### Screening crystals of space group I4/mmm for their density

We look among 13 crystals of space group I4/mmm for one with a density of 3.0 g/cm³, within 0.5 g/cm³. The density is calculated with r2SCAN in VASP, one candidate after another. For every candidate we already know the mean atomic mass, as given in the following table.

```
candidate	mean atomic mass (u)
HfTi6N7	40.3
Ba3Zr2Te7	124.0
Mn4Pt5	132.8
Ga3SbS4	57.4
SrP2	49.9
Hf4TiN5	83.2
Hg5Te4Se	159.2
AuPd	151.7
SnO2	50.2
Ba2CaN2	68.6
Zr4CrC2N3	48.3
InAu4Sn2Sb	157.7
Ba2ZrO4	61.4
```

To guide the choice, we rely on earlier results for crystals of space group I4/mmm: in these, a higher mean atomic mass is mostly found together with a higher density.

We begin with Ba2CaN2, whose density comes out at 4.4 g/cm³. The result lies above the target, and we therefore turn to a crystal with a lower mean atomic mass: SnO2, whose mean atomic mass is 50.2 u. It gives 2.8 g/cm³. Since the result falls within the tolerance, the search ends with this crystal.